**Selecting among crystals of two elements by density**

This search covers 11 crystals of two elements. The target density is 4.004 g/cm³, with a tolerance of 0.600 g/cm³. One candidate at a time is calculated with LAK, using VASP.

The mean atomic mass of all candidates is already available. It is listed below.

```
candidate,structure,mean atomic mass (u)
YBi2,Cmce,169.0
LaIr5,P6/mmm,183.3
MgF2,rutile,20.8
GaC,P6_3/mmc,40.9
ZrCd,P4/nmm,101.8
TiMo,R-3m,71.9
SiGe,wurtzite,50.4
AlP,R-3m,29.0
CaS,rock salt,36.1
SiSn,R-3m,73.4
HfIr3,Cu3Au type,188.8
```

For crystals of two elements, earlier results link mean atomic mass and density. When the mean atomic mass is higher, the density is mostly higher as well. This guides the search.

First, AlP is calculated. Its density is 2.243 g/cm³.

The result is too low. The search moves to a higher mean atomic mass. The next candidate is SiGe, at 50.4 u. It yields 3.805 g/cm³.

This value is close enough to 4.004 g/cm³. The search is complete after two runs.